The question here is at which share of Li replaced by K the maximum zone-centre vibration frequency of Li2S (antifluorite) reaches 204 cm⁻¹, within 8 cm⁻¹. We answer it with calculations using PBEsol in VASP. Results can be looked up for the settings 0, 37.5, 50, 87.5 and 100 %, but not for any intermediate setting.

A first calculation at 0 % yields 509 cm⁻¹.
With the first run at the edge of the range and its value too high, there is just one direction left. We continue with 50 % and obtain 270 cm⁻¹.
The step helped but did not reach the target, so we continue in the same direction to 87.5 %. The result is 206 cm⁻¹.
That is close enough to the target of 204 cm⁻¹, and the search ends after three runs.